# Lattice parameter a of In6As5P (Pm) as a function of share of In replaced by Al

For In6As5P (Pm), the lattice parameter a depends on share of In replaced by Al. Which value gives 7.002 Å, within 0.030 Å? PBEsol calculations in VASP decide. We may pick from 0, 16.7, 66.7, 83.3 and 100 %. No other setting can be run.

Run one is at 0 %. It yields 7.412 Å. The first run used the setting at one end of the range. Its result was too high. Only settings on one side remain, so 16.7 % comes next. It gives 7.326 Å. The linear estimate from the last two runs is 80 %. Nearest to that is 83.3 %, which gives 6.986 Å. This is within the tolerance. The search ends.